Which of 10 crystals that contain lithium has a maximum zone-centre phonon frequency without LO shift of 455.3 cm⁻¹, within 60.0 cm⁻¹? The maximum zone-centre phonon frequency without LO shift is calculated for one candidate at a time. The calculations use PBE in SIESTA. Earlier calculations give the volume per atom of each candidate. The table lists them.

```
candidate            volume per atom (Å³)
LiAg2 (cubic Laves)                 20.05
Ca4Li2ZnCd (R-3m)                   27.49
LiFeH4 (Cmmm)                        7.63
Li2TaAsO6 (R-3)                      9.98
LiCuSi2B2 (P-3m1)                   12.70
LiAl2Cu (P-3m1)                     19.38
NaLiS (P6_3/mmc)                    18.13
LiPd2As (Heusler)                   14.71
Li2PdH4 (I4/mmm)                     9.58
LiMg (CsCl type)                    20.18
```

For crystals that contain lithium, earlier results link two properties. When the volume per atom is larger, the maximum zone-centre phonon frequency without LO shift is mostly lower. The search follows this trend.

The first calculation is for Li2PdH4. It gives a maximum zone-centre phonon frequency without LO shift of 1871.4 cm⁻¹.

Too high. The next candidate needs a larger volume per atom. That is LiMg, at 20.18 Å³. Its result is 366.1 cm⁻¹.

The last two results define a straight line. That line meets the target at a volume per atom near 19.55 Å³. So LiAl2Cu is next, at 19.38 Å³. It yields 421.9 cm⁻¹.

The value lies within the tolerance. The crystal we wanted has been found.